**Tuning the band gap of AlGaN2O8 (C2) by biaxial strain in the (001) plane**

This search concerned the biaxial strain in the (001) plane needed for AlGaN2O8 (C2) to reach a band gap of 6.267 eV, within 0.005 eV. The band gap was calculated with HSE06@PBE, using GPAW 26.7.0. Before these calculations, the structures had been relaxed using PBE. Only the settings -1.6, -0.8, 0, +0.8 and +1.6 % were available for the runs.

The first run, at 0 %, gave 6.244 eV. The value was too low. Since one run alone did not show which way to go, a second run followed at +1.6 %, giving 6.188 eV. A linear estimate from the last two runs put the target at about -0.66 %, so the next run was made at the nearest available setting, -0.8 %. It gave 6.265 eV. The search was therefore finished, having reached 6.267 eV within the tolerance.